The question was at which pressure the band gap of KLaZr2O6 (P4/mmm) reaches 3.184 eV, within 0.005 eV. It was answered by calculations with PBE in FLEUR MaX-R8.1. Before these calculations, the structures were relaxed with PBEsol. Only 0, 2.5, 5 and 10 GPa are available as settings for these runs.

First, a run at 0 GPa was made, giving 3.091 eV. Since the first run already used an extreme setting and its value came out too low, the search could only continue in one direction. The next run was made at 5 GPa, which gave 3.145 eV. The last two runs, joined by a straight line, reach the target at about 8.6 GPa. The run at 10 GPa, the nearest available setting, gave 3.187 eV. The tolerance is met by this value, so the search was concluded.